For BaV2Cu3H2O10 (C2/m), the biaxial strain in the (010) plane is varied until the density comes within 0.007 g/cm³ of 4.592 g/cm³, with each setting calculated in UPET at the PET-MAD-S 1.6 level. Only the settings -1, 0, +1 and +2 % are available for runs.

At 0 %, a value of 4.682 g/cm³ is obtained in the first run. The next setting is +1 %, since the value so far is too high and stretching a crystal usually lowers its density. The run with +1 % returns 4.639 g/cm³.

A linear estimate places the target at about +2.1 %. Since +2 % is the nearest setting available, the next run is made there, with a result of 4.595 g/cm³. This result is accepted as within the tolerance, and the search is concluded.